Here's a search for the biaxial strain in the (001) plane at which HfSi2SnO8 (I-4m2) has a density of 6.169 g/cm³ (tolerance 0.008 g/cm³). All runs are MACE-MPA-0, done in MACE. For reference, the setup only allows runs at -1.5, -1, -0.5 and 0 %.

I started at 0 % and got 6.061 g/cm³. The value so far is too low. Since stretching a crystal usually lowers its density, the next setting to try is -0.5 %, which gave 6.103 g/cm³. A straight-line fit to the last two runs points to about -1.29 %. The nearest setting is -1.5 %, with a result of 6.185 g/cm³. Between -1.5 % and -0.5 % the value crosses the target, so -1 % is next. It comes out at 6.144 g/cm³. The target of 6.169 g/cm³ falls between the results for -1.5 % and -1 %, two neighbouring settings, yet neither one is close enough. -1.5 % comes nearest at 6.185 g/cm³. Interpolating linearly between them puts the target at roughly -1.30 %.